The question is which of 10 point defects in crystals that contain germanium has a maximum gap near the Fermi level of 0.52 eV, within 0.04 eV. The maximum gap near the Fermi level is calculated with PBE in VASP 6.6.1, one candidate at a time.

For each candidate, the distance to the site's neighbours had already been calculated. These values are as follows.

```
candidate   crystal structure                      defect  mean distance to neighbours (Å)
MgZnGe2O6                  R3  In-doped, cell of 40 atoms                             2.21
SiGeO4                     C2   P-doped, cell of 36 atoms                             2.29
Ge3N4                   I-43d  Ga-doped, cell of 28 atoms                             1.93
GeSn3O8                  Immm  Ga-doped, cell of 24 atoms                             2.03
GeO2                 P4_2/mnm  Si-doped, cell of 24 atoms                             1.83
SiGe                    I-4m2                    6.67% As                             2.49
Ge2SnTe2Se               P3m1  Br-doped, cell of 24 atoms                             3.15
Ge2SiN4                 I-42d   S-doped, cell of 28 atoms                             2.25
Si5Ge                    C2/m  Sn-doped, cell of 24 atoms                             2.55
Si2GeN4                 I-42d   V-doped, cell of 28 atoms                             1.89
```

Among point defects in crystals that contain germanium, a larger distance to the site's neighbours has in earlier results mostly gone with a smaller maximum gap near the Fermi level, which served as a guide in choosing the next candidate. A calculation for Si-doped GeO2, the first candidate, yields 1.53 eV. This is too high, so a crystal with a larger distance to the site's neighbours is taken next: Sn-doped Si5Ge, with a distance to the site's neighbours of 2.55 Å. It gives 0.47 eV. The straight line connecting the two most recent results reaches the target at a distance to the site's neighbours of about 2.52 Å, so SiGe with 6.67% As, with 2.49 Å, is calculated next. It gives 0.54 eV. This crystal is therefore the one that was sought, and the search ended there.